Calculations with rev-vdW-DF2 in VASP are used to locate the pressure at which the volume per atom of SiSnPbC (R3m) reaches 19.56 Å³ to within 0.06 Å³. Runs are limited to 0, 1.5, 3 and 4.5 GPa, and no intermediate settings are available.

At 3 GPa, the starting point, the result is 19.96 Å³. Physically, pressure lowers the volume per atom. As the value so far is too high, the next run was made with 4.5 GPa, which yields 19.59 Å³. This agrees with the target of 19.56 Å³ within the tolerance, and the search ends after two runs.